**The shear modulus as a search criterion across crystals that contain nitrogen**

Target: a shear modulus of 114.06 GPa, within 4.00 GPa. Candidates: 9 crystals that contain nitrogen. Method: PBEsol in VASP, one candidate per run. For each candidate, the formation energy is known from earlier calculations. The values are as follows.

| candidate | structure | formation energy (eV/atom) |
|---|---|---|
| CaMg2BiN | P4/mmm | -0.76 |
| LiCSN | R3m | -0.35 |
| Co2NF | P-4m2 | -0.46 |
| Sn3N4 | Fd-3m | 0.04 |
| Al4P3N | Amm2 | -0.59 |
| GaAlN2 | P3m1 | -1.07 |
| LuScInN3 | I4mm | -1.26 |
| AlGa2AsN2 | Imm2 | -0.47 |
| Ti3CN2 | P-3m1 | -1.63 |

The choice follows a trend from earlier results for crystals that contain nitrogen: where the formation energy is higher, the shear modulus is mostly lower. First, Co2NF: the shear modulus is 24.92 GPa. Since the value is too low, we try LuScInN3. Its formation energy of -1.26 eV/atom is lower. The result is 125.85 GPa. A straight line gives about -1.17 eV/atom for the formation energy. Among the remaining crystals, GaAlN2 (-1.07 eV/atom) is nearest. The result is 112.97 GPa. This crystal matches the target of 114.06 GPa. No further candidates are needed.